**Solving for strain along [110] under uniaxial stress at a prescribed minimum direct gap of BAs (zinc blende)**

Task: find the strain along [110] under uniaxial stress at which BAs (zinc blende) has a minimum direct gap of 3.328 eV (tolerance 0.020 eV). Method: r2SCAN, in VASP. Runs can be made only at -2.25, -1.5, -0.75 and 0 %.

Run 1 (0 %): 3.439 eV. Since the first run already sat at an end of the range and came out too high, every remaining candidate lies on one side of it. Next: -1.5 %. Result: 3.200 eV. Estimate (straight line, last two runs): -0.70 %. Available setting closest to it: -0.75 %, with 3.321 eV. The target is 3.328 eV, and this result is within the tolerance. Total: three runs.